The aim was to find the share of Pt replaced by Pd at which Pt (fcc) has a volume per atom of 15.33 Å³, to within 0.02 Å³, using r2SCAN calculations in VASP 6.6.1. The available runs are restricted to 0, 25, 50, 75 and 100 %, and intermediate settings were not computed.

At 25 %, the starting point, the result is 15.20 Å³.

Since the value is too low and one run cannot tell which way to go, we checked 0 % as well and found 15.32 Å³. This is within the tolerance, which ends the search after two runs.